Question: which pressure gives Si2SnO6 (C2) a density of 3.689 g/cm³, to within 0.030 g/cm³? Runs with UPET at the PET-OMat-S level settle it. The calculations are limited to 0, 1.5, 3 and 6 GPa.

At 1.5 GPa, the starting value is 3.524 g/cm³. With the value too low and given that pressure raises the density, the search continues at 6 GPa: 3.923 g/cm³. From a straight line through the last two runs, the estimate is 3.4 GPa. The run at 3 GPa, nearest to it, gives 3.671 g/cm³. That matches 3.689 g/cm³ within tolerance, so the search stops here, after three runs.